The task is to find a crystal with a volume per atom of 32.6 Å³, within 0.6 Å³, among 11 crystals that contain phosphorus. The volume per atom of each candidate is computed separately with r2SCAN in VASP 6.6.1. The table lists the known mean atomic mass of every candidate.

| candidate | structure | mean atomic mass (u) |
|---|---|---|
| Ca4Bi2PN | Amm2 | 77.91 |
| Ti3CuAgP6TeO24 | R3 | 28.12 |
| OsP2 | Immm | 84.06 |
| Al3Sb2P | Cm | 59.24 |
| Al3GaP4 | Pmm2 | 34.32 |
| In4Sb3P | P-43m | 106.94 |
| In4SbAs2P | Cmmm | 95.23 |
| SrCa2P2 | P-3m1 | 45.94 |
| Ca2PH3O6 | P-62m | 17.51 |
| Ba2TaPO6 | P4/mmm | 58.26 |
| Al3B3Sb2PN3 | P31m | 35.82 |

For crystals that contain phosphorus, earlier results indicate that the volume per atom is mostly larger where the mean atomic mass is higher. The choice of candidates follows this trend.

1. A first calculation, for In4SbAs2P, yields a volume per atom of 23.7 Å³.
2. This is too low, so a crystal with a higher mean atomic mass is tried next: In4Sb3P, whose mean atomic mass is 106.94 u. It gives 32.7 Å³.

The target is met by In4Sb3P, which gives 32.7 Å³. This required two runs.